Reaching a chosen minimum optical phonon frequency in SiO2 (P3_221) by adjusting shear strain between [1-100] and [0001]

We want to find the shear strain between [1-100] and [0001] at which SiO2 (P3_221) attains a minimum optical phonon frequency of 158 cm⁻¹, to within 1 cm⁻¹. This is done with a series of calculations using rigid-ion Morse in LAMMPS. Runs can be made at 0, +2.25, +4.5 and +6.75 %, but not at values in between or beyond these.

Starting at 0 %, we obtain 166 cm⁻¹. The first run already used a setting at one end of the available range, and its value came out too high. Only settings on one side of it are therefore left to try, so the search moves on to +2.25 %, which gives 164 cm⁻¹. Since the value moved toward the target but fell short, we go on to +4.5 % and obtain 159 cm⁻¹. Since this is within the tolerance, no further runs are needed, and the search ends after three runs.